Finding a crystal with the wanted band gap among crystals of space group I-4m2 that contain phosphorus

Out of 12 crystals of space group I-4m2 that contain phosphorus, I wanted one whose band gap came to 1.020 eV within 0.060 eV. I ran LDA (VWN) calculations in FLEUR, one candidate after another. All structures had been relaxed with PBEsol first, and the calculations here were done on those.

Each candidate's mean atomic mass was known in advance and is given here.

| candidate | mean atomic mass (u) |
|---|---|
| Al2GaAsP2 | 43.43 |
| Al2InAsP2 | 50.94 |
| AlIn2AsP2 | 65.58 |
| Ga3SbP2 | 65.48 |
| B3SbP2 | 36.02 |
| GaIn2AsP2 | 72.71 |
| In3SbP2 | 88.03 |
| In3As2P | 87.55 |
| Al2InP3 | 43.62 |
| Al3AsP2 | 36.30 |
| Ga4InP5 | 54.86 |
| Al2GaP3 | 36.10 |

Earlier results for crystals of space group I-4m2 that contain phosphorus showed that those with a higher mean atomic mass mostly had a smaller band gap, so I used that to guide the choice. My first pick was GaIn2AsP2, with a result of 0.242 eV. Since the value was too low, I went for Al2InP3, with a lower mean atomic mass of 43.62 u. It came out at 1.451 eV. From a linear estimate based on the last two results, the target corresponded to a mean atomic mass of roughly 53.99 u. The closest remaining candidate was Ga4InP5, at 54.86 u, which gave 1.211 eV. Joining the last two results with a straight line gave about 63.81 u for the mean atomic mass needed. I picked Ga3SbP2 (65.48 u), the nearest one left, and got 0.356 eV. After four runs, I stopped the search with nothing found. The target was 1.020 eV. The results and the search rule put the wanted mean atomic mass between 54.86 u and 65.48 u, and no candidate left untried had a mean atomic mass there. The nearest we got was Ga4InP5, with 1.211 eV.